Screening crystals of space group Cm by density

Among 17 crystals of space group Cm, we look for a density of 2.813 g/cm³, with a tolerance of 0.200 g/cm³. The density is calculated with rev-vdW-DF2 in VASP 6.6.1, one crystal after another. The known mean atomic mass of each candidate is given in the following table.

| candidate | mean atomic mass (u) |
|---|---|
| Al3B3AsN5 | 21.53 |
| Cd2Si2As3Br3 | 74.55 |
| Hf2TiSe3S3 | 81.99 |
| Bi5SbTe2S7 | 109.75 |
| MoSnSe2S2 | 72.79 |
| W3SeS5 | 87.87 |
| CoNi2BrCl5 | 48.16 |
| AlB4AsN4 | 20.12 |
| TiWMo2Te8 | 120.37 |
| SiTe3S | 88.59 |
| TiWS4 | 59.99 |
| Al3AsSeS2 | 42.71 |
| CrFeCl4 | 41.61 |
| Cd2Si2Sb3I3 | 102.70 |
| AlB4PN4 | 15.72 |
| Bi5SbTe4S5 | 122.49 |
| VWS4 | 60.50 |

Among crystals of space group Cm, a higher mean atomic mass has in earlier results mostly gone with a higher density, and we use this to pick the next candidate.

The search begins with W3SeS5. Its calculated density is 7.908 g/cm³.

This is too high, so we go to a crystal with a lower mean atomic mass: AlB4PN4, whose mean atomic mass is 15.72 u. It gives 2.319 g/cm³.

A straight line through the last two results puts the target at a mean atomic mass of about 22.10 u. Of the crystals left, Al3B3AsN5 comes nearest, at 21.53 u, and gives 2.850 g/cm³.

This crystal is the one we were looking for.